Take FeC5O5 (C2/c). Which pressure gives it a minimum direct gap of 3.729 eV, to within 0.009 eV? We'll find out by running r2SCAN+D3(BJ) in the unnamed plane-wave code. Runs are possible at 0, 1.5, 3 and 4.5 GPa. That's the full list.

We start at 0 GPa. That gives 3.908 eV. The first run used the extreme setting. Its value came out too high. That leaves one direction. We try 3 GPa and get 3.768 eV. Draw a straight line through the last two runs. It hits the target at about 3.8 GPa. The nearest setting we can use is 4.5 GPa. There we get 3.730 eV. That is close enough to 3.729 eV. The search is done after three runs.